**Screening of crystals that contain mercury for effective electron mass**

Which of 16 crystals that contain mercury has an effective electron mass of 0.11 mₑ, within 0.01 mₑ? The effective electron mass is calculated for one candidate at a time with PBEsol in VASP.

From earlier calculations, the candidates have the following minimum direct gaps.

```
candidate    structure  minimum direct gap (eV)
MgHgAs2O7           C2                    1.705
MgHgSe2             Pm                    0.434
MgZnHg2S4         P3m1                    0.231
CdHgSn2Te4          Cm                    0.638
Ba2Ga2HgO6        R-3m                    0.634
Cu2HgSiS4       Pmn2_1                    0.524
MgZn2Hg2Te5      I-4m2                    0.338
Na4HgSb2          R-3m                    0.845
Mg2Cd2HgS5         R3m                    0.872
Zn7HgTe8            Pm                    0.787
In2HgTe4           I-4                    0.472
Zn3HgSeS3          R3m                    0.975
MgCd2HgSe4          Cm                    0.523
Zn2CdHgTe4         I-4                    0.488
Mg4HgSe2S3         R3m                    0.840
MgZn2HgS4         P3m1                    0.966
```

Earlier results for crystals that contain mercury show that those with a larger minimum direct gap mostly have a larger effective electron mass, which guides the choice of candidates. The first candidate, In2HgTe4, gives an effective electron mass of 0.05 mₑ. To raise the result, Zn7HgTe8, with a larger minimum direct gap of 0.787 eV, is calculated next: 0.07 mₑ. Too low, so the search turns to a larger minimum direct gap, choosing Zn3HgSeS3 (0.975 eV), which gives 0.11 mₑ. The search ends here, as this crystal fulfils the requirement.